This search looks for the thickness of a film with (110) faces at which the work function of SrZn2Ag (P4/mmm) comes to 2.909 eV, to within 0.002 eV. RPBE calculations, run in VASP 6.6.1. Geometry came from a prior PBEsol relaxation. Runs are possible only at 4.9, 7.3, 9.7 and 12.1 Å.

First run at 9.7 Å gives 2.833 eV. Result too low, direction unknown. At 7.3 Å: 2.909 eV. Close enough to the target of 2.909 eV. Search finished.